# Finding the thickness of a film with (001) faces that gives HfSi2 (Cmcm) a chosen density of states near the Fermi level

For HfSi2 (Cmcm), we need the thickness of a film with (001) faces at which its density of states near the Fermi level comes to 0.479 states/eV per atom within 0.010 states/eV per atom. We find it with PBE runs in GPAW 26.7.0. Runs can only be done at 3.7, 5.5, 7.3 and 9.1 Å.

A first run at 7.3 Å returns 0.367 states/eV per atom. Too low so far. To find the right direction, a second run at 9.1 Å is made, giving 0.349 states/eV per atom. Since the value moved away, we try 5.5 Å instead, which yields 0.476 states/eV per atom. That is close enough to the target of 0.479 states/eV per atom, and the search stops here.